**Finding the right biaxial strain in the (100) plane for a chosen strain normal to the plane in CsKIBr (P4mm)**

At which biaxial strain in the (100) plane does the strain normal to the plane of CsKIBr (P4mm) reach 1.8 %, within 0.2 %? Calculations with PBEsol in VASP can answer this. Runs were possible at a fixed set of settings only. These were -2, -1, +1 and +2 %.

A first calculation at +2 % gives -1.7 %. The search tries -1 % next and gets 0.9 %. The reason for this choice is simple. The value was too low, and a crystal that is stretched in a plane usually gets thinner across it. Fitting a straight line to the last two runs gives about -2.0 %. So the next run is at -2 %. It gives 1.8 %. The value is within the tolerance. No further runs are needed.